**AlBAs2 (P-4m2): choosing the biaxial strain in the (001) plane to obtain a given elastic constant C11**

For AlBAs2 (P-4m2), the aim is an elastic constant C11 of 198.84 GPa, within 2.00 GPa, and the quantity to be varied is the biaxial strain in the (001) plane. The calculations were carried out at the PBEsol level in Quantum ESPRESSO. Calculations are, however, available only at -1, 0, +1 and +2 %, so the answer must be drawn from these settings alone.

We begin at 0 %, which gives 186.86 GPa. The result lies below the target, but one run cannot indicate the direction to move. A second run at −1 % gives 198.16 GPa. With the target met to within the tolerance, nothing further is required.